# Which of the films with (11-20) faces has the wanted surface energy

Of 10 films with (11-20) faces, I want the one whose surface energy is 0.407 J/m², within 0.070 J/m². Calculations with PBEsol in the unnamed code are done for one candidate at a time.

Earlier calculations already give the mean nearest-neighbour distance for every candidate. These values are collected in the following table.

| candidate | crystal structure | film | mean nearest-neighbour distance (Å) |
|---|---|---|---|
| MgCdSeS(11-20) | P3m1 | 6.3 Å | 2.45 |
| ScInCu2O4(11-20) | P-3m1 | 4.9 Å | 1.87 |
| TiWPC(11-20) | R3m | 4.7 Å | 2.18 |
| HfWN2(11-20) | P-6m2 | 5.8 Å | 2.08 |
| K2ZnCdBi2(11-20) | P-6m2 | 9.6 Å | 2.94 |
| Al4SbP3(11-20) | R3m | 4.0 Å | 2.34 |
| CuAuSn2(11-20) | P-6m2 | 4.2 Å | 2.57 |
| CuAu2Sn3(11-20) | R-3c | 11.1 Å | 2.66 |
| CuScO2(11-20) | P6_3/mmc | 6.4 Å | 1.85 |
| Mg3P2(11-20) | P-3m1 | 6.2 Å | 2.55 |

Earlier results for films with (11-20) faces show that those with a larger mean nearest-neighbour distance mostly have a lower surface energy. This guides the choice of the next candidate. First candidate: CuAu2Sn3(11-20), with a surface energy of 0.782 J/m². Since the value is too high, a larger mean nearest-neighbour distance is needed. K2ZnCdBi2(11-20) has 2.94 Å and gives 0.363 J/m². With this, the crystal that meets the target of 0.407 J/m² is found, and the search ends.